The task is to find the share of F replaced by Cl that brings the mean nearest-neighbour distance of EuF2 (fluorite) to 2.5086 Å, within 0.0060 Å. Each run is a PBEsol calculation in VASP 6.6.1. Only the settings 0, 12.5, 62.5, 75 and 100 % are open to us.

The search starts at 0 %, which gives 2.4901 Å. The search starts at the edge of the range of settings. That first value is already too low. So every remaining candidate lies on one side. Next comes 12.5 %. The result is 2.5187 Å. No available setting meets the target of 2.5086 Å. The neighbours 0 % and 12.5 % bracket it. Both results miss by more than the tolerance. The nearer one is 12.5 %, at 2.5187 Å. Between the two, a straight line crosses the target near 8 %.